Mean nearest-neighbour distance of Ge3C (P-4m2) as a function of share of Ge replaced by Si

The task is to find the share of Ge replaced by Si at which the mean nearest-neighbour distance of Ge3C (P-4m2) reaches 2.142 Å, within 0.006 Å. PBEsol calculations in GPAW provide the answer. The setup permits calculations at 0, 33.3, 66.7, 83.3 and 100 % and at no other settings.

A first calculation at 100 % returns 2.053 Å. Because the first run sits at an end of the range and falls short, the search continues on the one remaining side. Setting 66.7 % follows and yields 2.067 Å. The step helps but does not reach the target. The next run, at 33.3 %, gives 2.146 Å. This lies within the tolerance around the target of 2.142 Å, so the search stops after three runs.